Search among crystals of three elements for a given Debye temperature

Which of 16 crystals of three elements has a Debye temperature of 268.67 K, within 20.00 K? The Debye temperature is calculated with MACE-MPA-0 in MACE, one candidate at a time.

The following table lists the volume per atom for every candidate, taken from earlier calculations.

```
candidate	structure	volume per atom (Å³)
Zn3WN4	P2_1	12.95
ZrTiSi2	Pmmm	16.55
InB3P4	P-4m2	14.39
Si3GeC2	I-4m2	13.31
NiAgRu6	P-6m2	13.80
Sc5NiSb3	P6_3/mcm	21.26
HfTiC2	P4/nmm	11.55
Mn2CdTe3	P-6m2	26.13
RbVF3	cubic perovskite	15.56
Al3Rh2Ir	P-3m1	13.57
TaCo4Mo	P-6m2	12.49
Mn2FeGe	F-43m	11.84
CoPtMo6	Pm-3	15.24
AgInTe2	R3m	35.19
GeSnS2	R-3m	22.57
HfNb3C4	Pmmn	11.59
```

For crystals of three elements, earlier results link a larger volume per atom to a lower Debye temperature in most cases. The choice of the next candidate follows this trend.

The first candidate is ZrTiSi2, with a Debye temperature of 377.09 K. The value is too high. With a larger volume per atom of 22.57 Å³, GeSnS2 is next and gives 276.79 K. The result lies within the tolerance, so this crystal is the one sought. The search took two runs.